For TiNbC2 (P4/mmm), the Fermi velocity depends on the biaxial strain in the (001) plane. The search seeks a Fermi velocity of 6.323 ×10⁵ m/s, within 0.020 ×10⁵ m/s. The calculations use GPAW 26.7.0 with PBE+SOC. Before the calculations, all structures were relaxed with PBEsol. The possible settings are 0, +1.5, +3 and +4.5 %. Values between them were not calculated.

The search starts at 0 %. This gives 6.405 ×10⁵ m/s. A result that is too high at an extreme setting leaves settings on one side only. The search therefore continued with +1.5 %. This run gave 6.314 ×10⁵ m/s.

The result lies within the tolerance. No further runs were needed. Interpolation between the runs gives exactly 6.323 ×10⁵ m/s at about +1.35 %.